At which strain along [001] under uniaxial stress does the density of Ba2ZrTiO6 (P4/mmm) come to 6.157 g/cm³? The tolerance is 0.005 g/cm³. Runs are done with PBEsol in the unnamed plane-wave code. The choice is limited to 0, +1, +2 and +3 %. Runs at other settings are not possible.

The search starts at 0 %, which gives 6.223 g/cm³.

Stretching a crystal usually lowers its density. The value so far is too high. So +1 % is tried next. It gives 6.189 g/cm³.

The last two points on a straight line give about +1.9 % for the target. The run goes to +2 %, the nearest option, and gives 6.154 g/cm³.

This is close enough. The search is complete after three runs.